## Adjusting the biaxial strain in its plane until GaInS2 (single layer) has the required minimum direct gap

I looked for the biaxial strain in its plane at which the minimum direct gap of GaInS2 (single layer) hits 1.96 eV (tolerance 0.02 eV), using PBEsol+SOC in FLEUR. Geometries come from an earlier relaxation with PBEsol. Runs are only available at -1, -0.5, 0, +0.5 and +1 %.

Starting at 0 %: 2.15 eV. Too high, but one run can't show which way to move. A second run at +1 %: 1.95 eV.

This is within the tolerance, and the search is done. Between the runs, exactly 1.96 eV corresponds to about +0.950 % by interpolation.